Question: which of these 13 films with (001) faces that contain selenium reaches an ionisation energy of 4.54 eV, within 0.08 eV? We answer it with PBE in GPAW 26.7.0, one candidate per run. Here is the mean nearest-neighbour distance for each candidate, taken from earlier calculations.

| candidate | crystal structure | film | mean nearest-neighbour distance (Å) |
|---|---|---|---|
| Na3PSe4(001) | P-42_1c | 11.2 Å | 2.52 |
| CsBSe3(001) | P2_1/c | 12.2 Å | 2.37 |
| PbSe(001) | rock salt | 18.6 Å | 2.93 |
| KNaSe(001) | Pnma | 8.8 Å | 2.97 |
| Ge5Se2O8(001) | – | 9 Å, Se at the surface | 1.84 |
| PtSnSe(001) | P2_13 | 9.5 Å | 2.52 |
| Si5Se2O8(001) | – | 9 Å, Se at the surface | 1.70 |
| Mg2TeSe(001) | – | 12 Å, Se at the surface | 2.72 |
| CaSe(001) | rock salt | 17.9 Å | 2.96 |
| Bi2Se3(001) | Pnma | 5.7 Å | 2.69 |
| ZrGeSeO3(001) | – | 11 Å, Se at the surface | 1.96 |
| Ti3Se2O4(001) | – | 7 Å, Se at the surface | 2.05 |
| BaSe(001) | rock salt | 13.3 Å | 3.28 |

This rule holds for films with (001) faces that contain selenium in earlier results: if the mean nearest-neighbour distance is larger, the ionisation energy is mostly lower. It guides the search.

We start with Ge5Se2O8(001). Its ionisation energy comes out as 6.32 eV. The result is too high. Next comes a crystal with a larger mean nearest-neighbour distance. We take Mg2TeSe(001) (2.72 Å) and get 4.86 eV. From the last two points, a straight line suggests a mean nearest-neighbour distance near 2.91 Å. We take PbSe(001), which has 2.93 Å. The result is 4.53 eV. The search ends here, after three runs. This is the crystal we looked for.